At which pressure does the lattice parameter a of BN (P6_3/mmc) reach 2.4982 Å? We allow a tolerance of 0.0007 Å and find the answer with r2SCAN+rVV10 calculations in VASP. It helps to know from the start that runs are possible only at 0, 2, 4 and 8 GPa and at no setting in between.

The first run, at 0 GPa, gives 2.5024 Å. The value so far is too high. We know that pressure usually shortens the lattice parameters, so the next setting should lie on the side this points to. We try 2 GPa, which gives 2.4983 Å. This is close enough to the target of 2.4982 Å, so the search ends after two runs.